Among 10 crystals of four elements, we look for one whose volume per atom comes to 26.05 Å³, allowing 0.50 Å³. The volume per atom is obtained with SevenNet-l3i5 in SevenNet, candidate by candidate. Already available for all candidates is the mean atomic mass, listed in the following table.

```
candidate	structure	mean atomic mass (u)
HfCoNiSi2	C2/m	70.5
La2TiVS6	Fm-3m	56.9
HfGeSn2O8	Pm	51.4
Y3Sc2AlN6	P2/m	39.0
Sr2ZrHfO6	P4/m	54.1
Ge4Te2SeS	Pmm2	82.1
AlGa3In2As6	P3m1	76.3
ZrHfGe2O8	C222	45.2
ScAl2GaN4	P4mm	28.1
BaSn2PbO6	Pmm2	67.8
```

Among crystals of four elements, a higher mean atomic mass has mostly gone together with a larger volume per atom in earlier results, and the search makes use of this.

1. We begin with HfCoNiSi2, which gives 13.51 Å³.
2. Below the target as it is, this result calls for a crystal with a higher mean atomic mass. The choice falls on Ge4Te2SeS, with 82.1 u, which gives 26.10 Å³.

The crystal sought is therefore this one, found within the tolerance of the target after two runs.